At which pressure does the density of Ca3BiN (Pm-3m) come to 4.914 g/cm³, within 0.008 g/cm³? The question is addressed by calculations with PBEsol, carried out in CP2K 2026.2. Calculations are available only at 0, 0.5, 1 and 2 GPa, so the question can be answered only for these settings.

For the first run, at 0 GPa, the value obtained is 4.898 g/cm³. As the result is too low and pressure raises the density, the search moves to 1 GPa. That run gives 4.981 g/cm³.

Since the results at 0 GPa and 1 GPa bracket the target, 0.5 GPa, which lies between them, is tried next and yields 4.940 g/cm³. The target 4.914 g/cm³ falls between the results for 0 GPa and 0.5 GPa, which are adjacent settings. Both miss the tolerance. Closest: 0 GPa, at 4.898 g/cm³. A straight line between the two results crosses the target near 0.19 GPa.

The runs described above are listed below in the order in which they were carried out.

<table>
<tr><th>pressure (GPa)</th><th>density (g/cm³)</th></tr>
<tr><td>0</td><td>4.898</td></tr>
<tr><td>1</td><td>4.981</td></tr>
<tr><td>0.5</td><td>4.940</td></tr>
</table>